HfSeS (single layer): band gap as controlled by strain along a shortest lattice vector under uniaxial stress

Using PBE in CP2K, the strain along a shortest lattice vector under uniaxial stress was adjusted from run to run to bring the band gap of HfSeS (single layer) to 0.93 eV, within 0.01 eV. The available settings are limited to -1.6, -0.8, 0, +0.8 and +1.6 %.

The search begins at −1.6 %, which yields 0.79 eV. An undershoot at the very first run, which used the outermost setting, leaves a single direction open. Moving one step in that direction, to 0 %, gives 0.93 eV. This is within the tolerance of the target, so the search ends here.